### Target band gap within a set of crystals that contain gallium

Goal: find which of 13 crystals that contain gallium has a band gap of 2.5 eV, within 0.1 eV. Candidates are calculated one at a time with revPBE in GPAW. Structures come from an earlier relaxation with PBEsol.

The mean atomic mass of each candidate is already known:

| candidate | structure | mean atomic mass (u) |
|---|---|---|
| GaInAsP | Cm | 73 |
| Ga10Sb7As2P | Pm | 87 |
| AlGa2AsP2 | P3m1 | 51 |
| GaFe2 | P6/mmm | 60 |
| AlGa5As3P3 | Pmm2 | 58 |
| AlGa2N3 | Cm | 35 |
| Li3Al2GaO6 | C2/m | 20 |
| ScAl6GaN8 | F-43m | 24 |
| AlGaIn2N4 | I-4 | 48 |
| GaCuSO | P3m1 | 45 |
| Ti2Ga2GeSn | P4mm | 71 |
| GaFeBi2O6 | R3 | 64 |
| SrZrGa2O6 | R32 | 41 |

The choice is guided by earlier results for crystals that contain gallium: there, a higher mean atomic mass mostly means a smaller band gap. Starting with GaFe2, we obtain a band gap of 0.0 eV. The value falls short, so we choose a lower mean atomic mass. AlGa2N3, with 35 u, gives 2.5 eV. At 2.5 eV, AlGa2N3 meets the target after two runs.